## Matching a target maximum zone-centre phonon frequency without LO shift within a set of crystals of space group P3m1

The task is to identify, among 9 crystals of space group P3m1, a crystal whose maximum zone-centre phonon frequency without LO shift equals 790.20 cm⁻¹ within 20.00 cm⁻¹. Calculations are performed with PBE in Quantum ESPRESSO for one candidate at a time.

Earlier calculations provide the mean nearest-neighbour distance for every candidate, and these values are collected in the table below.

| candidate | mean nearest-neighbour distance (Å) |
|---|---|
| Ga3SbP2 | 2.43 |
| Al3InN4 | 1.93 |
| In3SbP2 | 2.62 |
| Al3SbP2 | 2.43 |
| CuInS2 | 2.37 |
| Zn3HgS4 | 2.38 |
| LaAgSO | 2.43 |
| YScBN3 | 2.15 |
| AlGaInSb3 | 2.72 |

The choice of candidate follows a trend seen in earlier results for crystals of space group P3m1: where the mean nearest-neighbour distance is larger, the maximum zone-centre phonon frequency without LO shift is mostly lower. The search starts with LaAgSO, whose maximum zone-centre phonon frequency without LO shift is calculated to be 264.92 cm⁻¹. To raise the value toward the target, a crystal with a smaller mean nearest-neighbour distance is chosen next: Al3InN4, at 1.93 Å, which gives 793.68 cm⁻¹. Since the value falls inside the tolerance, the search ends here with this crystal as the one sought.